Finding the strain along [001] under uniaxial stress that gives BeBrCl (Pbam) a set effective hole mass

At which strain along [001] under uniaxial stress does BeBrCl (Pbam) reach an effective hole mass of 2.05 mₑ, within 0.01 mₑ? r2SCAN+rVV10 calculations in VASP 6.6.1 answer this. The available settings are -3, -2, -1 and 0 %, and no others.

Start at 0 %, which gives 1.87 mₑ. Since the first run, at an end setting, already gave a value that is too low, only one side is left. Next: −1 %, giving 1.96 mₑ. A linear estimate puts the target at about −2.0 %, so −2 % is next and gives 2.05 mₑ. This matches 2.05 mₑ within the tolerance. The search ends after three runs.

In order, the runs were as follows.

| strain (%) | hole mass (mₑ) |
|---|---|
| 0 | 1.87 |
| −1 | 1.96 |
| −2 | 2.05 |